Choice of a crystal among crystals of space group P3m1 by elastic constant C33

Among 15 crystals of space group P3m1, which one reaches an elastic constant C33 of 139.11 GPa within 10.00 GPa? PBE calculations in VASP test one candidate at a time. From earlier calculations, the candidates have the following values of mean nearest-neighbour distance:

```
candidate	mean nearest-neighbour distance (Å)
LaLuSO2	2.240
AlGaB2N4	1.655
Si3PbC4	1.922
TiAlCo	2.475
MgHgTe2	2.840
MgZn2HgO4	2.021
AlGa5As5P	2.458
HgSiBiN	2.140
CaBe2CS	2.032
Al2GaN3	1.912
AlGa2SbP2	2.430
ZnCd2SeS2	2.511
ZrWC	2.198
Al3BiSbP	2.552
HgSiPN	2.003
```

For crystals of space group P3m1, earlier results link a larger mean nearest-neighbour distance to a lower elastic constant C33 in most cases. The choice of the next candidate follows this trend.

The search starts with Al2GaN3, which gives 407.88 GPa.

Too high, so the search moves to a larger mean nearest-neighbour distance. The choice is AlGa2SbP2, with 2.430 Å, which gives 134.44 GPa.

This is the crystal that was looked for, and the search stops here.